I search for the biaxial strain in its plane at which the maximum atomic spin moment of CrAsSe4 (single layer) comes to 2.005 μB, accepting a deviation of 0.005 μB. Each run is an LDA calculation in Quantum ESPRESSO 7.5. The structures used here had already been relaxed with PBEsol. Only the following settings can be computed: -3, -1.5, 0, +1.5 and +3 %.

Starting at +1.5 %, I get 2.054 μB.

This is too high, and one run does not tell me which way to go, so I try -1.5 %. It gives 2.007 μB. With this I have met the target of 2.005 μB after two runs.